The search covers 10 crystals of four elements and looks for an elastic constant C12 of 55.4 GPa within 5.0 GPa. Each candidate is calculated in turn with PET-OMat-S in UPET.

Each candidate's volume per atom, as obtained in earlier calculations, is given here.

| candidate | volume per atom (Å³) |
|---|---|
| LuMgZn3In3 (P-4m2) | 20.79 |
| Al2FeRuO6 (R3) | 9.87 |
| Be3PbSe2S2 (R3m) | 19.57 |
| BaHfBiSb (R3m) | 33.53 |
| MnCoNi3Pt3 (P-4m2) | 13.09 |
| GaIn2B2P5 (R3m) | 18.94 |
| NiCuAg4Sn2 (P-4m2) | 17.44 |
| CoNiRu2Si8 (P4mm) | 14.14 |
| Al3In3As5P (P3m1) | 25.92 |
| BaNi2SiGe (I4mm) | 20.00 |

Among crystals of four elements, earlier results show that a larger volume per atom mostly goes with a lower elastic constant C12. This guides the choice of candidates. First, CoNiRu2Si8 is calculated. Its elastic constant C12 is 123.0 GPa. To lower the result, Al3In3As5P is tried, with a larger volume per atom of 25.92 Å³. It gives 40.5 GPa. To raise the result, LuMgZn3In3 is tried, with a smaller volume per atom of 20.79 Å³. It gives 42.5 GPa. Next, with a smaller volume per atom: Be3PbSe2S2 (19.57 Å³), giving 36.9 GPa. Against the rule of thumb, Be3PbSe2S2 moved the result away from the target. Volume per atom alone does not decide, and the search goes on. To raise the result, NiCuAg4Sn2 is tried, with a smaller volume per atom of 17.44 Å³. It gives 57.7 GPa. This crystal is the match, found after five runs.